## Strain along [001] under uniaxial stress needed to reach a target volume per atom for MgAlInO4 (Imma)

Goal: find the strain along [001] under uniaxial stress at which MgAlInO4 (Imma) has a volume per atom of 11.178 Å³ within 0.005 Å³, using PBEsol calculations in VASP 6.6.1. At settings other than -2, -1, 0, +1 and +2 %, no runs can be done.

Starting at +2 % yields 11.232 Å³. The value so far is too high. Since stretching a crystal usually gives it more volume, the next run moves to 0 %, which gives 11.175 Å³. This falls within the tolerance, so the search for 11.178 Å³ ends with two runs.